Search for a target Debye temperature among crystals that contain mercury

Which of 16 crystals that contain mercury has a Debye temperature of 97.01 K, within 6.00 K? The Debye temperature is calculated for one candidate at a time with PBE in the unnamed plane-wave code.

From earlier calculations, the candidates have the following mean nearest-neighbour distances.

```json
[
  {"candidate": "Sr3CaHg2Sn2 (P-4m2)", "mean nearest-neighbour distance (Å)": 3.441},
  {"candidate": "Be3HgO4 (I-42m)", "mean nearest-neighbour distance (Å)": 1.766},
  {"candidate": "Ga2HgS4 (I-4)", "mean nearest-neighbour distance (Å)": 2.352},
  {"candidate": "SrHgPI (Pmm2)", "mean nearest-neighbour distance (Å)": 2.856},
  {"candidate": "SrCa3Hg2Sn2 (P-4m2)", "mean nearest-neighbour distance (Å)": 3.351},
  {"candidate": "TiCo2Hg (Heusler)", "mean nearest-neighbour distance (Å)": 2.624},
  {"candidate": "Hg3TeS2 (I-4m2)", "mean nearest-neighbour distance (Å)": 2.658},
  {"candidate": "Zn4Cd3HgSe8 (R3m)", "mean nearest-neighbour distance (Å)": 2.534},
  {"candidate": "Ga2HgTe4 (I-4)", "mean nearest-neighbour distance (Å)": 2.703},
  {"candidate": "Hg3TeS2 (P3m1)", "mean nearest-neighbour distance (Å)": 2.630},
  {"candidate": "MgZn2HgTe4 (P-4m2)", "mean nearest-neighbour distance (Å)": 2.730},
  {"candidate": "ZnHg3Se4 (P-43m)", "mean nearest-neighbour distance (Å)": 2.581},
  {"candidate": "HgTe (P3_221)", "mean nearest-neighbour distance (Å)": 2.738},
  {"candidate": "Cd2HgSe2S (I-4m2)", "mean nearest-neighbour distance (Å)": 2.636},
  {"candidate": "Zn2Hg2SeS3 (P3m1)", "mean nearest-neighbour distance (Å)": 2.450},
  {"candidate": "ZnHgO2 (P3m1)", "mean nearest-neighbour distance (Å)": 2.042}
]
```

The choice is guided by earlier results for crystals that contain mercury, in which the Debye temperature is mostly lower where the mean nearest-neighbour distance is larger. The first calculation, of Ga2HgS4, yields 244.56 K. The value is too high. HgTe is calculated next, because its mean nearest-neighbour distance of 2.738 Å is larger. The result is 98.13 K. It is thus the crystal sought, found after two runs.